## Which of the crystals that contain sulfur comes closest to a target density

Here the task is to pick, out of 10 crystals that contain sulfur, one whose density is 4.45 g/cm³, within 0.20 g/cm³. Each candidate is run separately with PET-OMAD-S in UPET 0.3.1.

Each candidate's mean atomic mass is already available and listed here.

| candidate | structure | mean atomic mass (u) |
|---|---|---|
| MgHgS2 | P-4m2 | 72.25 |
| ZnCd2HgS4 | P-4m2 | 77.38 |
| Zn3CdTeSeS2 | Cm | 72.41 |
| CaMoS2Cl | I-4m2 | 47.12 |
| K2As4S7 | C2/c | 46.33 |
| Zn3Cd2Hg3S8 | P3m1 | 79.95 |
| K2S | antifluorite | 36.75 |
| CdPbS2 | Cm | 95.93 |
| Sc2CuAgS4 | I-42m | 48.70 |
| Au2HgSnSe3S | Cm | 122.78 |

The choice is guided by a trend seen in earlier results for crystals that contain sulfur: a higher mean atomic mass mostly goes with a higher density. First up is Zn3Cd2Hg3S8, which gives 5.83 g/cm³. With the last result too high, Sc2CuAgS4 follows (mean atomic mass 48.70 u, which is lower), and it gives 3.75 g/cm³. The value falls short, so the choice falls on MgHgS2, which has a higher mean atomic mass of 72.25 u. It gives 5.04 g/cm³. After three runs, I have to report no hit. The guiding rule, together with what the runs gave, puts the mean atomic mass of the wanted crystal between 48.70 u and 72.25 u, with 4.45 g/cm³ as the aim. No candidate left untried falls there. Nearest was MgHgS2, with 5.04 g/cm³.